**Matching a target change in volume per atom of NiRu2SiGe2 (P3m1) through adjustment of the pressure**

The question considered here is which pressure brings the change in volume per atom of NiRu2SiGe2 (P3m1) to −2.69 %, to within 0.20 %. It is answered by calculations in GPAW 26.7.0 with PBEsol. Runs were possible at 3, 6, 9 and 12 GPa only, and the discussion below is confined to these settings.

At 12 GPa, the initial calculation yields a value of −4.84 %.

With the initial run placed at the end of the range and its result lying below the target, every remaining candidate setting lies on a single side. Of these, 6 GPa is taken next, and it gives −2.58 %.

The result agrees with the target of −2.69 % to within the tolerance, so no further runs are required.

By interpolation between the results, the setting for exactly −2.69 % is estimated at about 6.29 GPa.